The question is at which biaxial strain in the (010) plane the mean nearest-neighbour distance of VCoSi (Pnma) reaches 2.3361 Å, within 0.0005 Å. We answer it with MACE-MPA-0 calculations in MACE. The settings we can actually compute are 0, +1, +2 and +3 %, and no others.

The first calculation is at 0 %, and it gives 2.3394 Å.

The first run used an end of the available range and gave a value above the target. Only settings on one side remain, so +1 % is run next. It gives 2.3362 Å.

The search ends at +1 % with 2.3362 Å, after two runs.